## Which of the crystals of three elements reaches the wanted net spin moment per atom

The aim is to find, among 13 crystals of three elements, one with a net spin moment per atom of 1.862 μB, within 0.070 μB. Candidates are calculated one after another with vdW-DF-cx in VASP 6.6.1. The crystal structures were relaxed beforehand with PBE. The table below gives the density of states near the Fermi level of every candidate, taken from earlier calculations.

| candidate | DOS within 0.2 eV of the Fermi level (states/eV per atom) |
|---|---|
| Ga2FeCo (Pmc2_1) | 0.855 |
| Fe7NiN2 (P4/mmm) | 1.016 |
| WMoO5 (Amm2) | 0.360 |
| Al2CoCu (P4/mmm) | 0.433 |
| MgCuO2 (Cm) | 0.730 |
| Fe2CoPd (P4/mmm) | 0.762 |
| Al2FeCo (Pmc2_1) | 0.876 |
| FeCoC2 (Pmc2_1) | 0.581 |
| Fe7CoN2 (P4/mmm) | 1.121 |
| NbMnP2 (P-3m1) | 0.582 |
| VMnP2 (P-3m1) | 0.753 |
| Fe2NiCu (P4/mmm) | 0.805 |
| CrGeTe2 (Pnnm) | 0.266 |

In crystals of three elements, as earlier results show, the net spin moment per atom mostly rises with the density of states near the Fermi level: a higher density of states near the Fermi level goes with a larger net spin moment per atom. This guides the search.

1. The search starts with VMnP2, which gives 0.382 μB.
2. That is too low, so the next candidate has a higher density of states near the Fermi level: Fe7CoN2, with 1.121 states/eV per atom. It gives 1.851 μB.

That matches the target of 1.862 μB, so this is the crystal sought. The search stops here.